Calculations with VASP 6.6.1 at the PBEsol level are used to find the biaxial strain in the (0001) plane at which Cu3TeSe2 (P3m1) has a volume per atom of 20.60 Å³ ± 0.04 Å³. No runs are provided outside the set -1, 0, +1 and +2 %.

The first run, at -1 %, gives 20.06 Å³. Value so far: too low. Physically, stretching a crystal usually gives it more volume. The search therefore moves to 0 %, with the result 20.34 Å³. A straight line through the last two runs reaches the target at about +0.9 %. The nearest available setting is +1 %, which gives 20.62 Å³. With 20.62 Å³ at +1 %, the target of 20.60 Å³ is met after three runs.

The following table lists every run described above, in order of execution.

```json
[
  {"strain (%)": -1, "volume per atom (Å³)": 20.06},
  {"strain (%)": 0, "volume per atom (Å³)": 20.34},
  {"strain (%)": 1, "volume per atom (Å³)": 20.62}
]
```